The aim is to identify the pressure for which the volume per atom of Cu (fcc) equals 10.90 Å³ to within 0.03 Å³. This is addressed by calculations with GPAW at the rSCAN level. Only the settings 0, 2.5, 5, 7.5 and 10 GPa could be sampled in the runs.

A first run at 0 GPa gives 11.54 Å³.

The last value was found to be too high. This points to the side of 5 GPa, because pressure lowers the volume per atom, and a value of 11.20 Å³ was obtained with that setting.

A linear estimate from the last two runs places the target at about 9.4 GPa. The calculation is therefore performed at 10 GPa, the closest available setting, and yields 10.92 Å³.

The target value, 10.90 Å³, is thus reached within the tolerance, and the search was stopped.

A complete list of the runs, arranged in the sequence in which they were carried out, is given in the table below.

| pressure (GPa) | volume per atom (Å³) |
|---|---|
| 0 | 11.54 |
| 5 | 11.20 |
| 10 | 10.92 |